Our target is a volume per atom of 24.3 Å³ for ZnCdSeS (P3m1), with a tolerance of 0.1 Å³. The setting we vary is the biaxial strain in the (0001) plane, and each run uses PBE in GPAW 26.7.0. Only the settings -1, 0, +1 and +2 % can be used for runs.

We start at 0 % and obtain 24.6 Å³.

So far the result is too high, and stretching a crystal usually gives it more volume. The search therefore moves to -1 %, on the side that corrects this, and obtains 24.3 Å³.

That is close enough to 24.3 Å³ to fall within the tolerance, and the search stops after two runs.